Adjusting strain along [001] under uniaxial stress to reach a given density in TiTaO4 (Cmmm)

Goal: a density of 7.249 g/cm³ for TiTaO4 (Cmmm), within 0.006 g/cm³, set by strain along [001] under uniaxial stress. All runs are PBEsol calculations in VASP. The answer must come from runs at -1.2, 0, +1.2 and +2.4 %, since these are the only settings that can be computed.

At 0 %, the result is 7.298 g/cm³. The value is too high. Since stretching a crystal usually lowers its density, the next run uses +1.2 %, which gives 7.266 g/cm³.

A straight line through the last two runs reaches the target near +1.8 %. The nearest available setting, +2.4 %, gives 7.236 g/cm³. Look at +1.2 % and +2.4 %. No other setting lies between them. The target of 7.249 g/cm³ falls between their results. But both results miss the tolerance. So the search ends with +2.4 % as the closest, at 7.236 g/cm³. Drawing a straight line between the two results gives about +1.9 %.

Below, the runs appear in the order in which they were made, with their results.

```
strain (%)  density (g/cm³)
0                     7.298
1.2                   7.266
2.4                   7.236
```